A search among crystals that contain phosphorus for a prescribed estimated Vickers hardness

Among 12 crystals that contain phosphorus, a crystal is sought whose estimated Vickers hardness equals 5.74 GPa to within 0.20 GPa. Candidates are calculated one after the other with PET-OMAD-S in UPET 0.3.1.

The bulk modulus of each candidate is known from earlier calculations and is listed below.

| candidate | bulk modulus (GPa) |
|---|---|
| GaIn5As3P3 (Cm) | 60.0 |
| GaBSbP (P3m1) | 87.1 |
| Al3In3As5P (P3m1) | 61.5 |
| AlGaIn4AsP5 (Cm) | 67.7 |
| In4As3P (P-43m) | 55.8 |
| In4SbP3 (R3m) | 55.9 |
| In3Sb2P (Imm2) | 47.1 |
| Al3In3PN5 (P3m1) | 133.3 |
| AlIn4As3P2 (C2) | 60.6 |
| B4PN3 (Cm) | 276.4 |
| Al5SbAsP3 (R3m) | 71.0 |
| Al3GaIn8P12 (P1) | 70.1 |

For crystals that contain phosphorus, earlier results indicate that the estimated Vickers hardness is mostly higher where the bulk modulus is higher. The choice of the next candidate follows this. For GaIn5As3P3, the first candidate, the calculated estimated Vickers hardness is 4.30 GPa. The result lies below the target. Moving to a higher bulk modulus, the next candidate is Al3GaIn8P12, at 70.1 GPa, and it gives 4.99 GPa. This is too low, so a crystal with a higher bulk modulus is taken next: GaBSbP, whose bulk modulus is 87.1 GPa. It gives 8.58 GPa. A straight line through the last two results puts the target at a bulk modulus of about 73.7 GPa. Of the remaining candidates, Al5SbAsP3 comes nearest (71.0 GPa), and it gives 5.26 GPa. After four runs, no crystal satisfying the criterion has been found. The results obtained and the rule that directed the search indicate a bulk modulus in the range from 71.0 GPa to 87.1 GPa for the wanted crystal. No candidate that has not yet been tried lies in this range. The nearest value recorded is 5.26 GPa, for Al5SbAsP3.